### Which biaxial strain in the (0001) plane gives GaSe (P6_3mc) the wanted mean nearest-neighbour distance

At what biaxial strain in the (0001) plane does the mean nearest-neighbour distance of GaSe (P6_3mc) reach 2.456 Å, within 0.002 Å? Calculations with MACE-MPA-0+D3(BJ) in MACE answer this. Runs are available only at 0, +1.5, +3 and +4.5 %.

At 0 %, the first result is 2.449 Å.

A value that is too low calls for a change of setting. It is known that stretching a crystal usually moves its atoms apart. This points to +3 %. With +3 %, the value is 2.472 Å.

The next setting comes from a straight line through the last two runs, which gives about +0.9 %. The nearest available choice is +1.5 %. The run there gives 2.460 Å.

The search ends without a match. The target of 2.456 Å falls between the results for the neighbouring settings 0 % and +1.5 %. Neither result is within the tolerance. The best is +1.5 %, with 2.460 Å. A straight line between them would reach the target at about +1.0 %.